## Adjustment of biaxial strain in the (001) plane to reach a set density for ZrHfO4 (P-4m2)

The question was at which biaxial strain in the (001) plane the density of ZrHfO4 (P-4m2) would be 8.770 g/cm³, with a tolerance of 0.020 g/cm³. It was answered by runs with LDA in VASP. The runs were restricted to the following settings: -1.5, -0.75, 0, +0.75 and +1.5 %.

The first run, at 0 %, gave 8.655 g/cm³.

The result up to this point was too low. Because stretching a crystal usually lowers its density, the setting was changed to -0.75 %. This gave 8.758 g/cm³.

This was within the tolerance, and the search ended.